Which of these 11 crystals of space group P3m1 that contain nitrogen has a lattice parameter a of 2.86 Å, within 0.03 Å? We calculate the lattice parameter a for one candidate at a time, using AM05 in VASP.

Here is the mean atomic mass of each candidate, which is already known:

| candidate | mean atomic mass (u) |
|---|---|
| Ga2PN | 46.1 |
| Al4GaBN6 | 22.7 |
| Al2PN | 24.7 |
| GaBPN | 31.4 |
| ZrHfN2 | 74.4 |
| ScAl2GaN4 | 28.1 |
| In2PN | 68.7 |
| B2PN | 16.7 |
| ScAlInN3 | 38.1 |
| YAlBN3 | 28.1 |
| AlBN2 | 16.5 |

Earlier results for crystals of space group P3m1 that contain nitrogen show that those with a higher mean atomic mass mostly have a larger lattice parameter a. We use this to guide our choice.

We start with ScAlInN3. Its lattice parameter a comes out as 3.12 Å.

Since the result is too high, the next candidate should have a lower mean atomic mass. We take Al4GaBN6 (22.7 u) and get 3.04 Å.

Too high. So we look for a lower mean atomic mass and choose AlBN2, at 16.5 u. Its result is 2.85 Å.

This crystal matches the target of 2.86 Å, so we are done after three runs.